Strain along [0001] under uniaxial stress needed for a given density in TiTaSi2C4 (P3m1)

This entry records a search for the strain along [0001] under uniaxial stress at which TiTaSi2C4 (P3m1) attains a density of 5.69 g/cm³ to within 0.01 g/cm³, using MACE-MPA-0 in MACE. Calculations for this entry are available only at -1.5, 0, +1.5 and +3 %.

Starting at +1.5 %, the calculation gives 5.65 g/cm³. Given that stretching a crystal usually lowers its density, a result that is too low calls for a move toward 0 %. The run there gives 5.69 g/cm³. The result lies within the allowed deviation from the target, so the search ends after two runs.